## Crystals of space group R32 with a given band gap

Among 10 crystals of space group R32, one with a band gap of 4.4 eV within 0.2 eV is sought. LDA calculations in SIESTA 5.4.2 treat one candidate at a time. The crystal structures were relaxed beforehand with PBEsol. Each candidate with its known mean atomic mass:

<table>
<tr><th>candidate</th><th>mean atomic mass (u)</th></tr>
<tr><td>NaSr6LiIr2O12</td><td>51.46</td></tr>
<tr><td>SrTiAl2O6</td><td>28.54</td></tr>
<tr><td>SrNbAl2O6</td><td>33.05</td></tr>
<tr><td>SrHfFe2O6</td><td>47.38</td></tr>
<tr><td>ScAlO3</td><td>23.99</td></tr>
<tr><td>YScO3</td><td>36.37</td></tr>
<tr><td>MnZnO3</td><td>33.66</td></tr>
<tr><td>ScGaO3</td><td>32.54</td></tr>
<tr><td>SrAl2SnO6</td><td>35.63</td></tr>
<tr><td>KLiNb2O6</td><td>32.78</td></tr>
</table>

Earlier results for crystals of space group R32 show that those with a higher mean atomic mass mostly have a smaller band gap. This trend guides the choice of candidates, and it applies only to crystals of space group R32.

SrHfFe2O6 comes first and gives 0.0 eV.

The next candidate, SrTiAl2O6, has a lower mean atomic mass of 28.54 u and gives 1.9 eV.

This is too low, so a crystal with a lower mean atomic mass is next: ScAlO3, with 23.99 u. It gives 4.3 eV.

This matches the target of 4.4 eV within the tolerance, so the crystal is the one looked for.